## Matching a target effective electron mass within a set of crystals of four elements

The task is to find, among 11 crystals of four elements, a crystal whose effective electron mass is 0.93 mₑ within 0.03 mₑ. We use PBE in Quantum ESPRESSO 7.5 and calculate one candidate after the other. For each candidate, the minimum direct gap is known from earlier calculations, as shown in the table.

\begin{tabular}{lrr}
\hline
candidate & structure & minimum direct gap (eV) \\
\hline
CaZnRh4O8 & F-43m & 0.883 \\
Cs2BiPO4 & C2 & 1.911 \\
Mg2CdHgTe4 & Cm & 0.882 \\
Zn2Cd2SeS3 & P3m1 & 1.067 \\
Na4ZrCO6 & C2 & 3.617 \\
KYSn2O6 & P4/mmm & 1.894 \\
AlIn3As2P2 & R3m & 0.304 \\
Mg2BeCd2Te5 & R3m & 1.339 \\
InBSbP & R3m & 0.543 \\
Ba2TaAlO6 & Fm-3m & 3.631 \\
AlGaCu2O4 & P-3m1 & 1.982 \\
\hline
\end{tabular}

Earlier results tell us something useful here: among crystals of four elements, the effective electron mass is mostly larger when the minimum direct gap is larger. The choice of candidates follows this trend.

1. Starting with Mg2CdHgTe4, we get an effective electron mass of 0.10 mₑ.
2. The result is below the target. We therefore pick a crystal with a larger minimum direct gap, Na4ZrCO6 (3.617 eV), and get 0.59 mₑ.
3. Since we are below the target, we move to a larger minimum direct gap and try Ba2TaAlO6, with a minimum direct gap of 3.631 eV. This gives 0.93 mₑ.

We are within the tolerance now, so the search stops here with this crystal after three runs.